Target: a shortest interatomic distance of 1.99 Å, within 0.04 Å, among 12 crystals of two elements. Calculations are PBEsol in the unnamed code, one candidate per run. Candidates with their mean atomic mass, known in advance:

| candidate | structure | mean atomic mass (u) |
|---|---|---|
| Nb2O5 | C2/c | 37.97 |
| MoS2 | fluorite | 53.36 |
| ZrB2 | P6/mmm | 37.61 |
| CuCl | wurtzite | 49.50 |
| CaO | rock salt | 28.04 |
| ZrP | P6_3/mmc | 61.10 |
| AlNi3 | P6_3/mmc | 50.77 |
| AlAs | wurtzite | 50.95 |
| InPt3 | Cu3Au type | 175.01 |
| SiO2 | P4_32_12 | 20.03 |
| YAl3 | R-3m | 42.46 |
| MgO | wurtzite | 20.15 |

From what I have seen before for crystals of two elements, the mean atomic mass and the shortest interatomic distance tend to rise together. I pick candidates on that basis.

Candidate 1 is ZrP. Result: 2.56 Å. That is too high, so next is a crystal with a lower mean atomic mass: MgO, at 20.15 u. It gives 1.98 Å. Good enough: this crystal meets the target, and it took two runs.